**Finding the pressure that gives GaInTeSe (P2/m) a chosen density**

The target is a density of 6.270 g/cm³ for GaInTeSe (P2/m), with a tolerance of 0.020 g/cm³. We vary the pressure and calculate each setting with PET-OMat-S in UPET 0.3.1. We can run the calculation at 0, 1, 2 and 3 GPa, and at no other setting.

A first run at 0 GPa yields 6.137 g/cm³. The result so far is too low, and pressure raises the density. On that basis the search continues with 1 GPa, which returns 6.276 g/cm³.

That is close enough to the target of 6.270 g/cm³, and the search stops after two runs. For reference, interpolating between runs gives about 0.96 GPa as the setting for exactly 6.270 g/cm³.